### Determination of the biaxial strain in the (001) plane at which VW (Cmmm) attains a specified volume per atom

At what biaxial strain in the (001) plane does the volume per atom of VW (Cmmm) reach 15.117 Å³, within 0.030 Å³? Calculations with MACE-MPA-0 in MACE 0.3.16 are used to answer this. The available runs are limited to the settings -2, -1, 0, +1 and +2 %.

At −2 %, the starting point, the result is 14.649 Å³. The value so far is too low. Since stretching a crystal usually gives it more volume, the next setting is 0 %, which gives 14.929 Å³. From the last two runs, a linear estimate puts the target at about +1.3 %. At +1 %, the nearest setting to this, the result is 15.068 Å³. The last step went the right way but not far enough, so the next run is at +2 %, further on. It gives 15.206 Å³. Settings +1 % and +2 %, which are neighbours, give results either side of 15.117 Å³, and neither lies within the tolerance, so no setting is found. The closest result is that of +1 %, namely 15.068 Å³. A straight-line estimate puts the target at about +1.4 %.